The search covers 9 crystals of space group Pm. Target: a band gap of 5.39 eV, within 0.10 eV. Each run is one HSE06@PBE calculation in GPAW for one candidate. These calculations start from structures relaxed with PBE. The mean atomic mass is already known for each candidate. The table lists it.

| candidate | mean atomic mass (u) |
|---|---|
| Nb3Ga3N8 | 43 |
| Ta3SbO10 | 59 |
| Mg2ZnCdO4 | 36 |
| Mg3Zn5O8 | 33 |
| Ta2NbSbO10 | 53 |
| Ga3AlN4 | 37 |
| Si5GeN8 | 23 |
| BaSrPb2S4O16 | 43 |
| Ge2SnN4 | 46 |

Earlier results for crystals of space group Pm show that a higher mean atomic mass mostly goes with a smaller band gap. This guides the choice. First candidate: Nb3Ga3N8. Result: 2.98 eV. Too low. We move to a lower mean atomic mass and pick Si5GeN8, whose mean atomic mass is 23 u. This gives 5.45 eV. The result is within the tolerance of the target. We have found the crystal.